The question here is at which pressure the volume per atom of Na2La2Ti3O10 (I4/mmm) reaches 12.535 Å³, within 0.040 Å³, and we answer it with PET-OMat-S calculations in UPET. Keep in mind, though, that runs are possible at 0, 2, 4 and 8 GPa and nowhere in between.

First we try 0 GPa. That gives 12.714 Å³. The value so far is too high, and since pressure lowers the volume per atom, the next setting to try is 4 GPa, which gives 12.334 Å³. Following a straight line through the last two results lands us near 1.9 GPa. Running at the closest setting, 2 GPa, we get 12.518 Å³. This lands close enough to 12.535 Å³, so we are done after three runs.